### Adjusting the biaxial strain in the (0001) plane until WMo3S8 (P-6m2) has the required band gap

Which biaxial strain in the (0001) plane puts the band gap of WMo3S8 (P-6m2) at 0.907 eV, within 0.006 eV? Calculations with r2SCAN in VASP 6.6.1 settle it. The structures were relaxed with PBE+D3(BJ) beforehand. Runs are only available at -1, 0, +1 and +2 %.

At 0 % the result is 0.891 eV. Too low, but one run can't show which way to move. A second run at −1 %: 0.921 eV. So the search ends without a match. Between neighbouring settings −1 % and 0 % the result passes 0.907 eV, but neither is close enough. Best is −1 %, giving 0.921 eV. Interpolating linearly, 0.907 eV would be reached at about −0.5 %.